## Which of the films that contain hafnium has the wanted density of states near the Fermi level

Among 9 films that contain hafnium, we look for a density of states near the Fermi level of 0.84 states/eV per atom within 0.03 states/eV per atom. Candidates are run one after another, with PBE in GPAW 26.7.0.

Here is the mean nearest-neighbour distance of each candidate, taken from earlier calculations.

| candidate | crystal structure | film | mean nearest-neighbour distance (Å) |
|---|---|---|---|
| LuHf(0001) | – | 11 Å, Hf at the surface | 3.1370 |
| HfAl3(100) | I4/mmm | 10.0 Å | 2.8320 |
| Zr3Hf2Fe(11-20) | – | 10 Å, Fe at the surface | 2.7418 |
| HfNbC2(001) | – | 9 Å, Hf at the surface | 2.2240 |
| HfTaC2(110) | P4/mmm | 4.6 Å | 2.2105 |
| HfNbCN(110) | P4/mmm | 6.7 Å | 2.1915 |
| HfTiSi2(010) | Pmc2_1 | 10.3 Å | 2.5200 |
| ScHfRu2(110) | P4/mmm | 6.8 Å | 2.7395 |
| YHfCoNi(010) | Pmc2_1 | 10.3 Å | 2.5459 |

Earlier results show a trend for films that contain hafnium. A larger mean nearest-neighbour distance usually comes with a higher density of states near the Fermi level. We choose candidates with this in mind.

1. First candidate: HfNbC2(001), with 0.28 states/eV per atom.
2. Too low. Next is HfTiSi2(010), whose mean nearest-neighbour distance is larger, at 2.5200 Å. The result is 0.71 states/eV per atom.
3. Fitting a straight line to the last two results points to about 2.6095 Å in mean nearest-neighbour distance. Among those left, YHfCoNi(010) is nearest with 2.5459 Å. Its result is 0.84 states/eV per atom.

This crystal is the one we were looking for.